Out of 12 crystals of three elements, one is sought whose maximum zone-centre phonon frequency without LO shift equals 948 cm⁻¹ within 20 cm⁻¹. The maximum zone-centre phonon frequency without LO shift is computed candidate by candidate with SevenNet-l3i5 in SevenNet. Previous calculations have determined the mean nearest-neighbour distance of all candidates. The table gives these results.

\begin{tabular}{lrr}
\hline
candidate & structure & mean nearest-neighbour distance (Å) \\
\hline
KHgCl3 & cubic perovskite & 2.8916 \\
InAgO & P4/mmm & 2.3279 \\
ZrAl6W & P4/mmm & 2.7372 \\
Fe2NiRu & P2/m & 2.5170 \\
Zn2PH & P-6m2 & 2.3119 \\
Ge2SnO6 & C222 & 1.7700 \\
TiMoP2 & Imm2 & 2.4582 \\
TlIO4 & F-43m & 2.0773 \\
Fe2Co3Pt3 & P-4m2 & 2.5527 \\
Ta4VN5 & I4/m & 2.1239 \\
Hf2VC3 & P-3m1 & 2.2283 \\
Cd2PbS3 & Imm2 & 2.6154 \\
\hline
\end{tabular}

Among crystals of three elements, a larger mean nearest-neighbour distance mostly goes with a smaller value of the maximum zone-centre phonon frequency without LO shift, according to earlier results. The search uses this relation.

For the first candidate, Ta4VN5, the maximum zone-centre phonon frequency without LO shift is 592 cm⁻¹. Too low a value calls for a smaller mean nearest-neighbour distance. The candidate Ge2SnO6, with 1.7700 Å, is calculated next and gives 958 cm⁻¹. This crystal is therefore the one sought, and the search ends.